Dependence of the strain normal to the plane of Zr3HfO8 (P-4m2) on the biaxial strain in the (001) plane

I looked for the biaxial strain in the (001) plane at which the strain normal to the plane of Zr3HfO8 (P-4m2) reaches 1.6 %, within 0.1 %, by calculating it with PBEsol in VASP 6.6.1. Only -3, -1.5, +1.5 and +3 % can be used as settings.

I started at +3 %, which gives −1.1 %.

At this point the result was too low. It is known that a crystal that is stretched in a plane usually gets thinner across it, so the next run used +1.5 % and gave −0.6 %.

The last step went in the right direction but not far enough, so I continued to −1.5 %. It gives 0.7 %.

A linear estimate from the last two points gives about −3.6 %, so I chose the nearest available setting, −3 %. This yields 1.5 %.

That is close enough to the target of 1.6 %, and no further runs were needed.